For GaCuTe2 (I-42d), the strain along [100] under uniaxial stress that brings the minimum direct gap to 0.853 eV within 0.005 eV was sought through calculations with GLLB-SC in GPAW. The geometries were taken from an earlier relaxation with HSE06. Only the values -1.5, 0, +1.5 and +3 % can be sampled in the calculations.

The calculation at 0 %, the first of the series, gave 0.949 eV. As the value was too high and the direction of change was not yet known, a second run was made at -1.5 %. It gave 0.953 eV. Reversing the direction, a run was made at +1.5 %, which yielded 0.904 eV. The last step went in the right direction but not far enough, so the next run was made further on, at +3 %. It gave 0.855 eV. The target is thus reached at +3 %, with 0.855 eV.